We have 12 crystals of three elements. We want one with a Young's modulus of 154.58 GPa, give or take 7.00 GPa. Each candidate is calculated separately with WC in GPAW 26.7.0. The next table shows one known value per candidate. It is the volume per atom, taken from earlier calculations.

```
candidate	structure	volume per atom (Å³)
ScNiBi	half-Heusler	19.558
ZrCoAs	half-Heusler	16.069
AlInAs2	P-4m2	25.320
HfNiSn	half-Heusler	18.425
TiInAu	half-Heusler	20.414
Si3Ge2C3	Fmm2	13.230
MgTiO3	cubic perovskite	11.044
ScNiSb	half-Heusler	18.307
Li2IBr	P4/mmm	23.226
ZrSiO4	F-43m	23.356
InAlSb2	P-4m2	31.506
Ga4As3P	Amm2	22.380
```

We can use earlier results for crystals of three elements. In these, a larger volume per atom usually comes with a lower Young's modulus. So the volume per atom helps us choose.

1. The search starts at Li2IBr. There the Young's modulus is 40.39 GPa.
2. This falls short of the target. Next we look for a smaller volume per atom. We take ZrCoAs, whose volume per atom is 16.069 Å³. It yields 225.62 GPa.
3. A linear estimate from the last two results places the target near a volume per atom of 18.814 Å³. The closest remaining candidate is HfNiSn, at 18.425 Å³, giving 209.56 GPa.
4. The target is lower than this. We move to a crystal with a larger volume per atom. That is Ga4As3P, at 22.380 Å³. The result is 109.77 GPa.
5. A straight line through the last two results puts the target at a volume per atom of about 20.604 Å³. Of the remaining candidates, TiInAu comes nearest (20.414 Å³), and it gives 121.59 GPa.
6. The target is higher than this. We move to a crystal with a smaller volume per atom. That is ScNiBi, at 19.558 Å³. The result is 150.78 GPa.

This crystal is the one we wanted. The search ends after six runs.